Finding the pressure that gives SrCaZr2O6 (Imm2) a wanted minimum direct gap

At which pressure does SrCaZr2O6 (Imm2) have a minimum direct gap of 3.779 eV, within 0.005 eV? We answer this question with LDA calculations in ABINIT. We can only run the calculations at 0, 5, 10, 15 and 20 GPa.

The first run, at 5 GPa, gives 3.753 eV. The value lies below the target. Since a single run does not tell us the direction, we try 0 GPa next and obtain 3.717 eV. We fit a straight line to the last two runs and find the target at roughly 8.6 GPa. Running at 10 GPa, the nearest available setting, gives 3.780 eV. This lies within the tolerance of the target, so the search ends after three runs.